Search over biaxial strain in the (001) plane for a chosen band gap of Rb2K3Cl5 (C2/m)

This search determined the biaxial strain in the (001) plane at which the band gap of Rb2K3Cl5 (C2/m) equalled 7.189 eV within 0.010 eV, using PBE0@PBE in GPAW. The crystal structures had been relaxed beforehand with PBEsol. At no setting other than -2, -1, 0, +1 and +2 % was a run possible.

A first calculation at -1 % yielded 7.286 eV.

The value lay above the target. Since a single run gave no direction, a second was made at +1 %, giving 7.182 eV.

This was within the tolerance, and the search ended.